From a set of 10 crystals of three elements, a crystal with a minimum direct gap of 3.4 eV, within 0.1 eV, is to be found. For this, optB86b-vdW calculations in VASP are carried out on one candidate after another. The following table gives, for each candidate, the formation energy taken from earlier calculations.

```
candidate	structure	formation energy (eV/atom)
TiSnBr6	Fm-3m	-1.137
AlGa3P4	P3m1	-0.464
BaMg2O3	Immm	-2.882
ZrSiO4	R-3m	-2.650
ZrSeS	P3m1	-1.540
GaInS2	P-6m2	-0.660
Ca2ZnO3	P-6m2	-2.512
SnSeS	P3m1	-0.459
Sc3In2N5	I4/mmm	-1.221
LaAlO3	cubic perovskite	-3.614
```

The choice of the next candidate is guided by earlier results for crystals of three elements, in which a higher formation energy is mostly accompanied by a smaller minimum direct gap.

The first calculation concerns TiSnBr6. Its minimum direct gap comes out at 1.3 eV. Because the result lies below the target, the choice falls on a crystal with a lower formation energy, namely LaAlO3 (−3.614 eV/atom). The calculated value is 3.7 eV. As the value is too high, a candidate with a higher formation energy is selected, namely BaMg2O3, with −2.882 eV/atom. Its result is 3.4 eV. The result matches the target of 3.4 eV within the tolerance, so this crystal is the one sought, found after three runs.